Biaxial strain in the (110) plane required for a target strain normal to the plane in TiCrN2 (P4/mmm)

For TiCrN2 (P4/mmm), runs with MACE-MPA-0 in MACE were used to locate the biaxial strain in the (110) plane that gives a strain normal to the plane of -0.74 % ± 0.20 %. Calculations are available only at the following settings: -2.4, -1.2, +1.2 and +2.4 %.

Starting at -1.2 %, the value obtained is 0.91 %. As a crystal that is stretched in a plane usually gets thinner across it, and the value obtained so far was too high, the search continued with +2.4 %. The result was -1.33 %. A linear estimate from the last two results places the target near +1.5 %. The closest setting, +1.2 %, gives -0.74 %. As the result falls within the tolerance, the search is complete.